**Finding the thickness of a film with (110) faces that gives AlCu (P4/mmm) a chosen work function**

At which thickness of a film with (110) faces does AlCu (P4/mmm) reach a work function of 4.483 eV, within 0.004 eV? We answer this with PBEsol calculations in GPAW 26.7.0. We can run at 3.9, 7.9, 11.8 and 15.8 Å only.

Starting at 7.9 Å, the calculation yields 4.508 eV. That is too high, and one run does not show which way to go, so a second run follows at 3.9 Å. It gives 4.485 eV. That is close enough to the target of 4.483 eV, and the search stops here.